Task: among 12 crystals that contain indium, find one with a density of states near the Fermi level of 0.206 states/eV per atom, within 0.020 states/eV per atom. I compute one candidate at a time, using r2SCAN in VASP 6.6.1. The mean nearest-neighbour distance of every candidate is already known from earlier calculations. I list them here.

```
candidate	structure	mean nearest-neighbour distance (Å)
In2NiO4	I4/mmm	1.9712
In2AsN	P3m1	2.2988
InAuGe	half-Heusler	2.7869
Na3InO2	Pmmm	2.2530
InAgSe2	P3m1	2.5842
In2Co	P4/mmm	2.6595
InPt3	Cu3Au type	2.8413
GaInSe3	I4/mcm	2.5966
LaInCu2Te2O2	P4mm	2.4579
InNi4Ge3	Im-3m	2.5849
InCdCuO3	P3m1	2.2022
AlIn2SbN2	P3m1	2.1741
```

I rely on a trend seen in earlier results for crystals that contain indium: a larger mean nearest-neighbour distance usually means a higher density of states near the Fermi level. Starting with In2Co: 0.636 states/eV per atom. The result is above the target, so the next pick has a smaller mean nearest-neighbour distance. That is In2NiO4, with 1.9712 Å, and it gives 0.099 states/eV per atom. Linear estimate: the target lies near a mean nearest-neighbour distance of 2.1083 Å. The closest remaining candidate is AlIn2SbN2 (2.1741 Å), which gives 0.189 states/eV per atom. That is the crystal sought. I needed three runs to find it.